## The mean nearest-neighbour distance of Cu4Ag3Pt (Pmm2) as a function of the biaxial strain in the (010) plane

This search aims to find the biaxial strain in the (010) plane at which Cu4Ag3Pt (Pmm2) attains a mean nearest-neighbour distance of 2.6718 Å, to within 0.0020 Å, using SevenNet-0 calculations in SevenNet. Runs were possible at -0.75, 0, +0.75 and +1.5 % and at no other settings, which limits the question to these points.

The first run, at 0 %, gives 2.6551 Å. The value so far was too low. Because stretching a crystal usually moves its atoms apart, the next run used +1.5 %, which gave 2.6789 Å. Following a linear estimate of about +1.05 % from the last two runs, we take the closest available setting, +0.75 %, which gives 2.6716 Å. The result falls within the tolerance, which ends the search after three runs.